At what biaxial strain in the (001) plane is the volume per atom of NbPbO3 (cubic perovskite) equal to 12.99 Å³, within 0.03 Å³? PBEsol calculations in Quantum ESPRESSO give the answer. The search is limited to -3.6, -2.4, -1.2 and 0 %, as runs at other settings are not possible.

The first run, at 0 %, gives 13.18 Å³. So far the result is too high. Because stretching a crystal usually gives it more volume, the search moves to -2.4 %, which gives 12.79 Å³. The last two results, joined by a straight line, hit the target at about -1.2 %. A run at -1.2 %, the nearest setting, gives 12.98 Å³. Close enough to the target. Search finished after three runs.